## Searching crystals that contain oxygen for a desired band gap

Using r2SCAN in the unnamed code, we went through 13 crystals that contain oxygen one candidate at a time, looking for one with a band gap of 4.1 eV, within 0.2 eV. Earlier calculations give the formation energy for every candidate, as summarised in the following table.

| candidate | formation energy (eV/atom) |
|---|---|
| ZrHfO4 (R-3m) | -3.7057 |
| TiNbV2O8 (Cmmm) | -2.8759 |
| BaCa3Sb2O (I4mm) | -1.8700 |
| Si3CO8 (P1) | -2.4461 |
| VAgO3 (Fd-3m) | -1.6919 |
| LaVO4 (I4_1/a) | -3.2705 |
| YNbSiGeO8 (I-4m2) | -2.8472 |
| Y6O (P-31m) | -0.8721 |
| TaPO4 (Cmmm) | -2.1243 |
| TiSnO4 (Pmmm) | -2.5604 |
| Cr3MoO12 (Pmm2) | -1.6046 |
| Na2TaAsO6 (R-3) | -2.2120 |
| Mg3Zn2HgO6 (P3m1) | -1.9853 |

Among crystals that contain oxygen, a higher formation energy has mostly gone together with a smaller band gap in earlier results. This trend guides which candidate we try next.

Calculating LaVO4 first, we find a band gap of 3.5 eV. The result falls short of the target, which points to a lower formation energy. We therefore take ZrHfO4 (-3.7057 eV/atom) and obtain 4.0 eV. This is close enough to 4.1 eV to satisfy the tolerance, and we take this crystal as the result.